Matching the in-plane stress of GaIn3Se4 (P3m1) to a target by changing the biaxial strain in the (0001) plane

At which biaxial strain in the (0001) plane does the in-plane stress of GaIn3Se4 (P3m1) reach −1.9 GPa, within 0.2 GPa? We answer this with PBE+D3(BJ) calculations in VASP 6.6.1. The choice of setting is limited to -2, -1, +1 and +2 %.

The search begins at +2 %, which gives 1.4 GPa. The value so far is too high. Since more stretching needs more tensile stress, the next setting is +1 %. It gives 0.8 GPa. The last step went the right way but not far enough. The next run is at −2 %. It gives −1.8 GPa. This value is within the tolerance of the target. The search took three runs in total.